### On the share of Ni replaced by Pt at which Al6Co2Ni3Cu (Pmm2) attains a set lattice parameter c

Sought: the share of Ni replaced by Pt at which the lattice parameter c of Al6Co2Ni3Cu (Pmm2) reaches 12.38 Å, within 0.01 Å. This is answered by calculations with PET-OMat-S in UPET. Runs are restricted to the settings 0, 33.3, 66.7 and 100 %.

The first run is made at 33.3 %. Result: 12.32 Å.
The value is too low, and the direction to go is not yet clear. A second run at 66.7 % gives 12.38 Å.
With this, the target of 12.38 Å is matched within the tolerance. The search ends here.